### Band gap of In2SeS (P6_3mc) as a function of pressure

The task is to locate the pressure for which the band gap of In2SeS (P6_3mc) equals 0.592 eV, with a tolerance of 0.008 eV. All runs use PBE+D3(BJ) in VASP. Because the runs were restricted to 0, 1, 2 and 4 GPa, intermediate settings are not considered here.

For the first run, at 0 GPa, the value obtained is 0.574 eV. Because the opening run at the extreme end of the range already produced a value below the target, the search could move in one direction only. At 2 GPa the result was 0.652 eV.

Between 0 GPa and 2 GPa the value passes the target, so the calculation continues at 1 GPa, giving 0.595 eV. Since the target of 0.592 eV is met within the tolerance, the search stops here.